At which share of Ga replaced by B does GaP (zinc blende) have a volume per atom of 15.63 Å³, to within 0.40 Å³? We address this with PBEsol calculations in ABINIT. Calculations could be carried out at 0, 25, 50, 75 and 100 % and at no other settings.

At 100 %, the calculation yields 11.60 Å³. Since the first setting lies at one end of the range, a result that is too low leaves only one side open. The search moves to 75 %. This run gives 13.56 Å³. A linear estimate from the last two points puts the target near 49 %. We run at 50 %, the closest setting available. The result is 15.52 Å³. The result falls within the tolerance. In total, the search took three runs.